Searching among crystals that contain tin for a crystal with a chosen maximum zone-centre phonon frequency without LO shift

The aim is to find which of 9 crystals that contain tin has a maximum zone-centre phonon frequency without LO shift of 720 cm⁻¹, within 30 cm⁻¹, calculating one candidate at a time with LDA in VASP.

From earlier calculations, mean nearest-neighbour distance is already known for each candidate:

| candidate | structure | mean nearest-neighbour distance (Å) |
|---|---|---|
| Li2AgSn | Heusler | 2.7306 |
| TaAlSn2O6 | P4/mmm | 2.0442 |
| CaHf2SnO6 | Amm2 | 2.0397 |
| Hf2SiSnO8 | I-4m2 | 1.8276 |
| SiSnC2 | P3m1 | 1.9631 |
| Au3Sn | P-6m2 | 2.8815 |
| SnPbSeS | P4/mmm | 2.9368 |
| RhSn | NiAs type | 2.6455 |
| SnO2 | Fd-3m | 1.9027 |

For crystals that contain tin, earlier results indicate that maximum zone-centre phonon frequency without LO shift mostly falls where mean nearest-neighbour distance is larger. The search uses this to pick candidates. For the first candidate, SnO2 (Fd-3m), the maximum zone-centre phonon frequency without LO shift comes out at 971 cm⁻¹. Since the result is above the target, TaAlSn2O6 is chosen next for its larger mean nearest-neighbour distance of 2.0442 Å. Its result is 772 cm⁻¹. Too high. Next is RhSn, whose mean nearest-neighbour distance of 2.6455 Å is larger, with a result of 215 cm⁻¹. Closest so far is TaAlSn2O6, at 772 cm⁻¹. Based on the results and the search rule, the wanted mean nearest-neighbour distance lies between 2.0442 Å and 2.6455 Å, but none of the candidates still untried falls there. The search is therefore closed without a match.